### Among crystals that contain nickel, one crystal with the wanted mean nearest-neighbour distance

Calculations with r2SCAN in VASP 6.6.1 are used to identify which of 14 crystals that contain nickel reaches a mean nearest-neighbour distance of 2.6584 Å, within 0.0300 Å. The candidates are treated one at a time.

Each candidate's mean atomic mass is known from the outset and appears in the table below.

```
candidate    structure  mean atomic mass (u)
TiNiGe2         Pmn2_1                    63
AlNi3C           Pm-3m                    43
TiNb2NiCu6        P4mm                    67
ZrNi         CsCl type                    75
Al4NiCu2Rh        Pmm2                    50
NiSiGe        P6_3/mmc                    53
VNiO3             Cmcm                    32
Al4Co2Ni            Cm                    41
Ni6Ir2Si3Ge         Pm                    74
Ni3Sn2Sb2         C2/m                    94
Ni3PtSiGe         P3m1                    79
Ni2AuSn        Heusler                   108
Hf2Ni           I4/mcm                   139
Ni7PdSi8            Cm                    46
```

For crystals that contain nickel, earlier work suggests a general tendency: where the mean atomic mass is higher, the mean nearest-neighbour distance is mostly larger as well. The search makes use of this.

Beginning with Ni3PtSiGe, the mean nearest-neighbour distance is found to be 2.3917 Å. Since the value is too low, the next candidate should have a higher mean atomic mass. Ni2AuSn, with 108 u, gives 2.6565 Å. This is the crystal the search was meant to find, and it took two runs to reach it.